Calculations at the PW91 level with GPAW were used to find the thickness of a film with (110) faces for which the band gap of AlAs (zinc blende) equals 0.849 eV to within 0.020 eV. The search is limited to the values 6.1, 10.1, 14.2 and 18.2 Å, at which calculations can be performed.

A value of 0.903 eV resulted from the initial run at 14.2 Å. As the result exceeded the target and one run does not indicate the direction, a second calculation was performed at 18.2 Å, yielding 1.003 eV.

A step in the opposite direction, to 10.1 Å, was taken because the previous one had increased the deviation. This gave 0.851 eV. The target of 0.849 eV is thus met within the tolerance, and the search was concluded after three runs.

The runs described above are summarized below in chronological order.

```
thickness (Å)	band gap (eV)
14.2	0.903
18.2	1.003
10.1	0.851
```